**Finding the thickness of a film with (001) faces that gives ScSe (rock salt) a target work function**

We search for the thickness of a film with (001) faces that sets the work function of ScSe (rock salt) to 3.303 eV within 0.010 eV. Each run uses r2SCAN in VASP 6.6.1. Before computing these properties, we relaxed each structure with PBEsol. Calculations are available only at 5.4, 10.8, 16.2 and 21.6 Å.

The initial setting is 21.6 Å. It yields 3.034 eV.

Starting from the end of the range gives a value that falls short of the target. All remaining settings lie on one side. The next choice is 16.2 Å, giving 3.151 eV.

The previous step helped but did not reach the target. We extend to 5.4 Å, which gives 3.306 eV.

This agrees with the target within the tolerance, and the search ends.